We want to find the biaxial strain in the (001) plane at which the volume per atom of ScAlO3 (Pnma) reaches 9.54 Å³, within 0.03 Å³. To answer this, we run calculations with PET-MAD-S 1.6 in UPET. The calculations are possible at -2.4, -1.2, 0, +1.2 and +2.4 % and at no other setting.

We start at +2.4 % and obtain 9.60 Å³. The current value is too high, and stretching a crystal usually gives it more volume. The next setting is therefore +1.2 %. It returns 9.45 Å³. The search ends here without a setting that works. Between +1.2 % and +2.4 % the result crosses 9.54 Å³, but both values fall outside the tolerance. Of the two, +2.4 % comes closest with 9.60 Å³. A straight line between them hits the target at roughly +1.9 %.